Among 13 crystals of space group Immm, one with a transverse speed of sound of 3.282 km/s within 0.100 km/s is sought. Candidates are calculated one after the other with PET-OMat-S using UPET 0.3.1.

Previous calculations have established the mean nearest-neighbour distance of each candidate. The table below presents these values.

```
candidate   mean nearest-neighbour distance (Å)
AgW3                                      2.698
Hf3VO8                                    2.024
HfNb2C3                                   2.269
ZrTi2N3                                   2.136
VCo2                                      2.494
TiNbSi2                                   2.591
Ag3BrCl2                                  2.795
Na5Br2Cl3                                 2.873
Al6Co                                     2.649
Zr2Hf2TiN5                                2.239
Mg6SiGe2                                  2.761
Ta6NbC7                                   2.231
Zr3Ti4N7                                  2.160
```

As earlier results for crystals of space group Immm show, those with a larger mean nearest-neighbour distance mostly have a lower transverse speed of sound, and this relationship informs the order in which candidates are examined.

For Na5Br2Cl3, the first crystal considered, the transverse speed of sound comes out as 2.257 km/s. This value is too low, so a crystal with a smaller mean nearest-neighbour distance is considered next: TiNbSi2, whose mean nearest-neighbour distance is 2.591 Å. It gives 3.601 km/s. The straight line defined by the last two results reaches the target at a mean nearest-neighbour distance of approximately 2.658 Å. The next calculation is therefore made for Al6Co, whose mean nearest-neighbour distance of 2.649 Å is closest, and gives 3.152 km/s. None of the untried candidates has a mean nearest-neighbour distance between 2.591 Å and 2.649 Å, which is the range that the results and the guiding rule indicate for the wanted crystal. The search is therefore closed without a result. The nearest value obtained was 3.152 km/s, for Al6Co.